Mean nearest-neighbour distance of Si (diamond) and the shear strain between [001] and [110] required for a given value

The task is to find the shear strain between [001] and [110] at which Si (diamond) has a mean nearest-neighbour distance of 2.344 Å, to within 0.001 Å. The answer is sought through EDIP calculations in LAMMPS 22 Jul 2025. The settings open to calculation are restricted to 0, +1.5, +3 and +4.5 %.

The search begins at 0 %, which gives 2.351 Å.

At the extreme setting used first, the value was too high. This leaves only the settings on one side to be tried. The run at +1.5 % gives 2.344 Å.

This falls within the tolerance of the target, so the search ends.